CsBr (CsCl type): finding the thickness of a film with (110) faces that gives the wanted electron affinity

At what thickness of a film with (110) faces does the electron affinity of CsBr (CsCl type) reach 1.271 eV, within 0.003 eV? We answer this with PBEsol calculations in GPAW. The calculations can be done at 9, 12, 15 and 18 Å. No other settings are available.

We start at 9 Å. The result is 1.328 eV.

Since the first setting was at the end of the list and gave a value that is too high, the remaining settings all lie on one side. We take 12 Å. The result is 1.273 eV.

The search ends here, after two runs, since this result meets the target within the tolerance.